We ask at which share of Pd replaced by Pt the lattice parameter c of Cs2Pd3Se4 (Fmmm) reaches 14.567 Å, within 0.020 Å. We answer this with r2SCAN calculations in VASP 6.6.1. Calculations are available only at 0, 33.3, 66.7 and 100 %.

At 100 %, the first calculation yields 14.111 Å.

The opening run, at an extreme setting, returns too low a value. This leaves settings on one side only. With 66.7 %, the result is 14.300 Å.

The last two runs define a straight line. This line meets the target at about 20 %. We use 33.3 %, the nearest available setting, and obtain 14.412 Å.

The last step went the right way but not far enough. We continue to 0 %. It gives 14.561 Å.

The search is complete after four runs, as this result lies within the tolerance.